Question: at which pressure does the change in volume per atom of ZrTaN2 (P3m1) reach -0.8 %, within 0.1 %? The answer is obtained from optB88-vdW calculations in CP2K 2026.2. Calculations are available only at 1.5, 3, 4.5 and 6 GPa.

The first run, at 3 GPa, gives -1.6 %. Too low, and with a single point the direction is undetermined. A second run at 6 GPa yields -3.0 %. A straight line through the last two runs reaches the target at about 1.3 GPa. The nearest available setting is 1.5 GPa, which gives -0.8 %. This satisfies the tolerance for the target value -0.8 %, and the search ends after three runs.

The following table lists all runs, ordered by time of execution.

```
pressure (GPa)  change in volume (%)
3                               -1.6
6                               -3.0
1.5                             -0.8
```